A wanted Young's modulus sought among crystals that contain bromine

Which of 16 crystals that contain bromine has a Young's modulus of 15 GPa, within 1 GPa, is determined with PBE+D3(BJ) in the unnamed plane-wave code, the Young's modulus being calculated for one candidate at a time.

The volume per atom of each candidate is known from earlier calculations and is listed below.

<table>
<tr><th>candidate</th><th>structure</th><th>volume per atom (Å³)</th></tr>
<tr><td>NaInBr4</td><td>P3m1</td><td>27.593</td></tr>
<tr><td>Cd2BrCl3</td><td>P3m1</td><td>26.026</td></tr>
<tr><td>Mg2BrCl3</td><td>P3m1</td><td>23.239</td></tr>
<tr><td>Be2IBr3</td><td>Cm</td><td>28.583</td></tr>
<tr><td>NbSeSBr2</td><td>Cm</td><td>24.474</td></tr>
<tr><td>Bi2I5Br</td><td>Cm</td><td>41.368</td></tr>
<tr><td>LiAsBr4</td><td>C2/m</td><td>26.232</td></tr>
<tr><td>NaLiNb2Br12</td><td>Pc</td><td>28.721</td></tr>
<tr><td>CdBiBrO2</td><td>P2_1/m</td><td>20.220</td></tr>
<tr><td>TaNbBr5Cl3</td><td>P1</td><td>27.358</td></tr>
<tr><td>Nb2Br5Cl3</td><td>Cm</td><td>27.311</td></tr>
<tr><td>CaCdBr4</td><td>P2/m</td><td>30.430</td></tr>
<tr><td>Ca2BrCl3</td><td>P3m1</td><td>28.584</td></tr>
<tr><td>Zn2BrCl3</td><td>P3m1</td><td>22.274</td></tr>
<tr><td>Sc2I3Br3</td><td>R3</td><td>33.685</td></tr>
<tr><td>Nb2Se3SBr4</td><td>Cm</td><td>24.736</td></tr>
</table>

The choice is guided by earlier results for crystals that contain bromine, in which those with a larger volume per atom mostly have a lower Young's modulus.

1. A Young's modulus of 22 GPa is obtained for the first candidate, Sc2I3Br3.
2. Too high a value is obtained, so the search moves to a larger volume per atom. For Bi2I5Br, with 41.368 Å³, the result is 15 GPa.

The target value of 15 GPa is reached with this crystal, after two runs in total.